Target: a formation energy of -0.2111 eV/atom, within 0.0400 eV/atom, among 16 crystals that contain germanium. Each candidate is calculated separately with PBE in GPAW.

For each candidate, the volume per atom from earlier calculations is as follows.

```
candidate,volume per atom (Å³)
SiGe4Sn3 (P3m1),27.8
LiBe2GePb (P4/nmm),17.1
Si5Ge3 (C2/c),21.7
ZrTi2Si2Ge (Cmmm),16.3
Ti3Co3Si2Ge (P-6),13.2
Ta2GeC (P-4m2),19.0
Fe5GeB2 (I4/mcm),10.3
Ni2PdRuGe4 (Pm),14.8
Ge3Sn4C (P-43m),26.0
ZrGeSn2O8 (Pmm2),11.5
YMn6Ge4Sn2 (P-6m2),15.7
Si3Ge3Sn2C2 (P3m1),19.7
Si6Ge9Sn (P3m1),23.2
MoSiGe (I4mm),14.5
NbNi2Ge (Pmmn),13.6
Si2Ge3C (P3m1),18.9
```

Among crystals that contain germanium, a larger volume per atom mostly goes with a higher formation energy, according to earlier results. The choice of the next candidate follows this trend.

The search begins with Ta2GeC, for which the calculated formation energy is 0.2880 eV/atom. Since the result exceeds the target, the search turns to MoSiGe, whose volume per atom is smaller, at 14.5 Å³. Its result is -0.2951 eV/atom. By a linear estimate, the target corresponds to a volume per atom of roughly 15.1 Å³. Of those left, Ni2PdRuGe4, at 14.8 Å³, is the closest and yields -0.3179 eV/atom. With Ni2PdRuGe4, the result moved away from the target instead of toward it. The volume per atom alone does not decide, and the search is continued. Since the result falls short of the target, the search turns to YMn6Ge4Sn2, whose volume per atom is larger, at 15.7 Å³. Its result is -0.1979 eV/atom. This meets the target within the tolerance, and the search among the crystals ends here.